# Picking, from crystals that contain tellurium, a crystal with a chosen effective hole mass

The task is to find, among 15 crystals that contain tellurium, a crystal whose effective hole mass is 1.96 mₑ within 0.03 mₑ. Each candidate is computed in turn with r2SCAN in VASP.

From earlier calculations we already have the minimum direct gap for every candidate:

```
candidate     structure  minimum direct gap (eV)
Zn2HgTe3           P3m1                      0.7
Zn5Te4Se            R3m                      1.2
CdPbTe2             R3m                      1.7
Cd4TeS3           P-43m                      1.1
Cd6TeSe3S2         P3m1                      0.3
PbTeO3           P2_1/m                      2.8
Zn4TeSe3           P3m1                      1.0
Zn2Cd2TeSeS2       Amm2                      1.1
MgCdHgTe3          Imm2                      1.0
Ge4Te3Se             Cm                      0.5
Zn3Te2Se           Imm2                      1.6
MgZn3Te2S2         P3m1                      1.0
Mg4CdTe5            R3m                      2.2
Al2TeSe4           I4/m                      2.1
SiGeSnTe6            Cc                      0.7
```

Among crystals that contain tellurium, earlier results show that the effective hole mass is mostly larger where the minimum direct gap is larger. This rule guides the search.

1. For CdPbTe2, the first candidate, the result is 0.49 mₑ.
2. Too low, then. Next is PbTeO3, whose minimum direct gap of 2.8 eV is larger, and it yields 1.94 mₑ.

Here we have found the crystal in question, and no further run is needed.